### Lattice parameter a of YS (rock salt) as a function of pressure

This experiment determines, with PBE in CP2K, the pressure at which YS (rock salt) has a lattice parameter a within 0.0020 Å of 5.4909 Å. Calculations can be carried out at the following settings only: 0, 0.5, 1 and 2 GPa.

Run 1, at 0 GPa, gives 5.5279 Å. At this stage the result is too high, and pressure usually shortens the lattice parameters. Setting 0.5 GPa is therefore run next. It gives 5.5184 Å. The last two runs, joined by a straight line, place the target at about 1.95 GPa. At 2 GPa, the nearest setting available, the result is 5.4909 Å. The result agrees with the target of 5.4909 Å to within the tolerance, so the search is complete after three runs.